### Adjusting the strain normal to the plane of Li2WO4 (spinel) by varying the biaxial strain in the (001) plane

In this example we ask at which biaxial strain in the (001) plane the strain normal to the plane of Li2WO4 (spinel) reaches 2.70 %, within 0.30 %. We answer the question with calculations using PBEsol in VASP. The available settings are limited to -2.4, -1.2, +1.2 and +2.4 %, and the answer must be sought among these.

At +2.4 %, the calculated value is -2.25 %. Our result is too low, and we use what is known to decide the next step. As a crystal that is stretched in a plane usually gets thinner across it, the appropriate setting is -1.2 %. With it we obtain 1.33 %. The last two runs define a straight line, which crosses the target at approximately -2.6 %. At the nearest available setting, -2.4 %, we obtain 2.82 %. The result meets the target of 2.70 % within the tolerance, and no further runs are needed.

All of the calculations described above are gathered below, listed in the order in which they were made.

```
strain (%)  normal strain (%)
2.4                     -2.25
-1.2                     1.33
-2.4                     2.82
```